Using SevenNet with SevenNet-0, we search for the thickness of a film with (11-20) faces at which MgGeN2 (P3m1) has a surface energy of 1.061 J/m², to within 0.008 J/m². Runs can be done at 4.8, 6.4, 8 and 9.6 Å, but not at any setting in between or beyond.

We start at 6.4 Å and get 1.087 J/m². That is too high, and one run does not show which way to go, so a second run is made at 4.8 Å. It gives 1.187 J/m². The direction was wrong. Going to the other side, at 9.6 Å, gives 1.022 J/m². The target lies between the results at 6.4 Å and 9.6 Å, so the next run is at 8 Å, between the two. It gives 1.055 J/m². That falls close enough to 1.061 J/m², and the search is done.